## Ti2AlC (P6_3/mmc): which pressure gave the density we were after

The question was at which pressure the density of Ti2AlC (P6_3/mmc) would reach 4.38 g/cm³, within 0.02 g/cm³, and we answered it with PBE calculations in GPAW. Only the settings 0, 5, 10 and 15 GPa are admissible for the calculations.

To begin with we ran at 0 GPa, and the result was 4.00 g/cm³.

Since pressure raises the density, and our value was too low, we went to 5 GPa next. It came out at 4.13 g/cm³.

From the last two runs, a linear estimate gave about 14.6 GPa. We could not run exactly there, so we took 15 GPa and got 4.37 g/cm³.

That landed within the tolerance, which ended the search.